A target minimum optical phonon frequency sought within crystals that contain arsenic

Which of 12 crystals that contain arsenic has a minimum optical phonon frequency of 120.65 cm⁻¹, to within 4.00 cm⁻¹? Candidates are calculated one after another with PBEsol in Quantum ESPRESSO. For each candidate, the bulk modulus is available from earlier work and appears in the table below.

| candidate | structure | bulk modulus (GPa) |
|---|---|---|
| GaBAs2 | P-4m2 | 96.73 |
| Al2GaSb2As | I-4m2 | 59.00 |
| AlGa3Sb2As2 | P-4m2 | 57.52 |
| BAs | wurtzite | 141.35 |
| VAs | NiAs type | 158.68 |
| Al3As2P | Imm2 | 77.01 |
| KZnAs | P6_3/mmc | 35.40 |
| Ca3AsI3 | Pm-3m | 33.28 |
| Ga2BSbAs2 | I-4m2 | 76.61 |
| AlGa2As2P | I-4m2 | 75.53 |
| TiWAs2 | Imm2 | 175.44 |
| MgAs2O6 | P4_2/mnm | 191.75 |

In earlier results for crystals that contain arsenic, those with a higher bulk modulus have, for the most part, a higher minimum optical phonon frequency. The selection of candidates takes this into account.

The initial calculation, for Ga2BSbAs2, returns 52.46 cm⁻¹.

With the value too low, VAs is chosen next for its higher bulk modulus of 158.68 GPa. The calculation returns 189.42 cm⁻¹.

With the value too high, Al3As2P is chosen next for its lower bulk modulus of 77.01 GPa. The calculation returns 92.43 cm⁻¹.

Linear estimation from the two latest results points to a bulk modulus near 100.77 GPa. The remaining candidate closest to this is GaBAs2 (96.73 GPa), for which the result is 106.19 cm⁻¹.

This lies below the target. With its higher bulk modulus of 141.35 GPa, BAs is calculated next and gives 130.34 cm⁻¹.

After five runs, the search is closed without a result. The rule used to select candidates, taken together with the values already computed, places the required bulk modulus between 96.73 GPa and 141.35 GPa. No untried candidate lies in this range. Of the crystals examined, BAs came nearest, with 130.34 cm⁻¹.